### Tuning the Fermi velocity of ZrHf (WC type) by biaxial strain in the (0001) plane

This section determines, by calculation with TPSS in Quantum ESPRESSO 7.5, the biaxial strain in the (0001) plane that gives ZrHf (WC type) a Fermi velocity of 3.25 ×10⁵ m/s to within 0.01 ×10⁵ m/s. Structural relaxation preceded the calculations and was carried out with r2SCAN. At settings other than -4.5, -3, -1.5 and 0 %, no runs could be done.

A first run is made at -4.5 %. It gives 3.09 ×10⁵ m/s. The value from the first run is too low, and that run used the extreme setting. Accordingly, the search continues on the one remaining side with -3 %, which gives 3.17 ×10⁵ m/s. A straight line fitted through the two latest points meets the target near -1.5 %. The closest setting available, -1.5 %, yields 3.25 ×10⁵ m/s. The result therefore agrees with the target of 3.25 ×10⁵ m/s within the tolerance, and no further run is needed.

The runs described above are listed below in the order in which they were carried out.

| strain (%) | mean Fermi velocity (×10⁵ m/s) |
|---|---|
| -4.5 | 3.09 |
| -3 | 3.17 |
| -1.5 | 3.25 |